Aim: find the share of S replaced by Br at which the maximum gap near the Fermi level of Zn2GaCuS4 (I-42m) reaches 1.19 eV, within 0.05 eV. Calculations with r2SCAN in VASP answer this. The choice of setting is limited to 0, 6.25, 12.5 and 25 %.

At 12.5 %, the first run gives 1.08 eV. Too low. With one run, the way to go is unclear. The second run, at 0 %, gives 1.76 eV.

The results at 0 % and 12.5 % bracket the target. So 6.25 % is next. Result: 1.33 eV. No setting meets the tolerance. The neighbouring settings 6.25 % and 12.5 % give results on either side of 1.19 eV. Neither is close enough. The closest is 12.5 %, with 1.08 eV. A straight line between the two results reaches 1.19 eV at about 9.8 %.